The question for Zr3Hf3N4 (Cm) is at which share of Hf replaced by Ti its mean nearest-neighbour distance reaches 2.21 Å, within 0.01 Å. We answer it with PBEsol calculations in VASP 6.6.1. The calculations can be done at 0, 33.3, 66.7 and 100 % and at no other settings.

The first run, at 66.7 %, gives 2.14 Å. The value is below the target. With only one point we cannot yet see the direction, so the next run was at 0 %, giving 2.21 Å. That meets the target of 2.21 Å within the tolerance, which ends the search after two runs.